**Search of films that contain molybdenum for a crystal of given net spin moment per atom**

The aim is to find, among 9 films that contain molybdenum, a crystal with a net spin moment per atom of 0.207 μB, to within 0.020 μB. Each candidate is calculated in turn with PBEsol in GPAW 26.7.0. The table below lists the density of states near the Fermi level of every candidate, taken from earlier calculations.

```
candidate         crystal structure                    film  DOS within 0.2 eV of the Fermi level (states/eV per atom)
FeMoSi2(100)                   P2_1                  14.0 Å                                                       0.83
V2Mo3Si10(100)                    –   8 Å, V at the surface                                                       0.61
NaMoF6(001)                   Fm-3m                   8.3 Å                                                       0.94
Fe2MoB4(001)                   Immm                  12.5 Å                                                       0.51
Cr3Mo2B10(11-20)                  –  7 Å, Mo at the surface                                                       0.68
VWMo3C5(010)                      –  14 Å, V at the surface                                                       0.35
Fe3Mo(0001)                P6_3/mmc                   8.1 Å                                                       1.09
MnMo(010)                      Cmmm                  12.7 Å                                                       1.14
Fe2Mo7(111)                       –  8 Å, Fe at the surface                                                       0.73
```

For films that contain molybdenum, earlier results show density of states near the Fermi level and net spin moment per atom mostly rising together: a higher density of states near the Fermi level usually means a larger net spin moment per atom. I pick candidates accordingly.

The first candidate is Cr3Mo2B10(11-20), and its net spin moment per atom comes out as 0.067 μB. The result is below the target. Next is FeMoSi2(100), whose density of states near the Fermi level is higher at 0.83 states/eV per atom. It gives 0.201 μB. This is the crystal I was looking for, so the search ends here.